This search looks for a crystal with a mean nearest-neighbour distance of 2.3582 Å, within 0.0100 Å, among 13 crystals that contain cobalt. Each candidate in turn gets an MS2 calculation in VASP. For all candidates, the mean atomic mass is available beforehand, as listed below.

| candidate | mean atomic mass (u) |
|---|---|
| CoMoSi (half-Heusler) | 60.99 |
| CoNi3Si8 (C2/m) | 38.31 |
| HfCoSi (half-Heusler) | 88.50 |
| CoNiSiGe (P4mm) | 54.59 |
| CoCu2SnS4 (Fmm2) | 54.12 |
| NbCo (WC type) | 75.92 |
| TiTaNbCo9 (P4mm) | 71.01 |
| Ti4CoNi3Si4 (Pm) | 44.90 |
| CoNi2RuSi8 (P2/m) | 41.84 |
| HfCo2Si2 (I4/mmm) | 70.51 |
| LaCoO3 (R-3c) | 49.17 |
| TaCo2Ir (P4/mmm) | 122.76 |
| CoNi2WSi8 (P2/m) | 48.74 |

Among crystals that contain cobalt, a higher mean atomic mass mostly goes with a larger mean nearest-neighbour distance, according to earlier results. The search uses this to choose among the candidates.

For the first candidate, CoNiSiGe, the calculation yields a mean nearest-neighbour distance of 2.4221 Å.

To bring the result down toward the target, we choose a lower mean atomic mass: Ti4CoNi3Si4 with 44.90 u, giving 2.3747 Å.

A linear estimate from the last two results points to a mean atomic mass near 41.53 u. The closest remaining candidate is CoNi2RuSi8, at 41.84 u, and it yields 2.3154 Å.

This concludes the search with no crystal found. The data collected so far, together with the rule that steers the search, require mean atomic mass between 41.84 u and 44.90 u for a crystal at 2.3582 Å. None of the remaining candidates meets this condition. The closest case is that of Ti4CoNi3Si4, at 2.3747 Å, and the search stops after three runs.